Searching crystals that contain silicon for a chosen formation energy

Which of these 12 crystals that contain silicon reaches a formation energy of -1.33 eV/atom? A miss of up to 0.10 eV/atom is allowed. We compute the formation energy of one candidate after another, using PBEsol in VASP. From earlier calculations we have the volume per atom of all candidates. The table lists them.

| candidate | structure | volume per atom (Å³) |
|---|---|---|
| MgSiO3 | P2_1/c | 10.43 |
| SiPb | CsCl type | 22.83 |
| Si3Ge4Pb2C | R3m | 22.36 |
| ZrNbSi2 | Pm | 16.16 |
| Si6GeSn4C | Pm | 21.96 |
| KLaSi2O6 | Pmn2_1 | 15.61 |
| RuSi2 | fluorite | 14.86 |
| Si4Ge3Sn5 | P3m1 | 26.23 |
| Si7Pb | Cm | 21.95 |
| ZrSi4Ge2C3 | P3m1 | 14.03 |
| Co3PtSi2Sn2 | Pm | 14.78 |
| SrSiN2 | Cmce | 13.61 |

In crystals that contain silicon, volume per atom and formation energy mostly move together. Those with a larger volume per atom tend to have a higher formation energy. We choose with this in mind.

1. Start with Co3PtSi2Sn2. The calculated formation energy is -0.29 eV/atom.
2. This is above the target. Next comes MgSiO3, whose volume per atom is smaller: 10.43 Å³. It gives -2.92 eV/atom.
3. Drawing a straight line through the last two results suggests a volume per atom of about 13.06 Å³. Next is SrSiN2, which comes nearest with 13.61 Å³. It returns -1.33 eV/atom.

SrSiN2 meets the target with -1.33 eV/atom. The search took three runs.